Question: which of 14 crystals of four elements has a band gap of 2.14 eV, within 0.20 eV? We calculate the band gap with r2SCAN in GPAW, one candidate at a time. Before these calculations, the structures had been relaxed with PBE. Known beforehand, the mean atomic mass of the candidates:

| candidate | structure | mean atomic mass (u) |
|---|---|---|
| TiTaSiGe | Cm | 82.4 |
| ScZnAlPd | F-43m | 60.9 |
| Cu2PbPN | P4/mmm | 75.9 |
| Ti3CoSi3Ge | Pm | 44.9 |
| Al2GaAsP2 | Cm | 43.4 |
| Cs2SnPbI6 | P4/mmm | 135.3 |
| CaLiGaF6 | P-31c | 25.6 |
| Ce2AlCo2As | P4mm | 83.3 |
| Zn2CdHgO4 | P3m1 | 63.5 |
| La2YScO6 | P-3m1 | 50.8 |
| Cs2InAgBr6 | Fm-3m | 96.8 |
| SiGeN2O | Cm | 28.9 |
| Sr2HfTiO6 | P4/mmm | 49.8 |
| Mg2TaAlO6 | Fm-3m | 35.3 |

The choice is guided by earlier results for crystals of four elements, in which a higher mean atomic mass mostly meant a smaller band gap. Starting with TiTaSiGe, we get a band gap of 0.00 eV. The value falls short. A lower mean atomic mass should help, so La2YScO6, at 50.8 u. It gives 2.23 eV. That fits, so the search stops with this crystal after two runs.